**Targeting a given density within crystals that contain zirconium**

The candidates are 9 crystals that contain zirconium, and the target is a density of 4.136 g/cm³, within 0.300 g/cm³. Calculations with PBE in VASP treat them one at a time.

The search can draw on the mean atomic mass, which is known for every candidate:

```
candidate                   mean atomic mass (u)
ZrTa2C2 (P4mm)                              95.4
Zr3W4Se (P4/mmm)                           136.0
Li3ZrN2 (Cmmm)                              23.3
Zr6RuGe (Fm-3m)                             90.1
ZrS2 (Imma)                                 51.8
ZrPdSi4 (F-43m)                             51.7
ZrTa2C2 (P-3m1)                             95.4
Zr2BeS4 (F-43m)                             45.7
ZrSnTe3 (cubic perovskite)                 118.5
```

For crystals that contain zirconium, earlier results link a higher mean atomic mass with a higher density in most cases, which indicates where to look next. Calculation starts with Zr6RuGe, whose density comes out at 7.326 g/cm³. The value is too high, which points to a lower mean atomic mass. The next candidate, ZrS2 at 51.8 u, gives 4.059 g/cm³. This crystal is the one sought, which ends the search after two runs.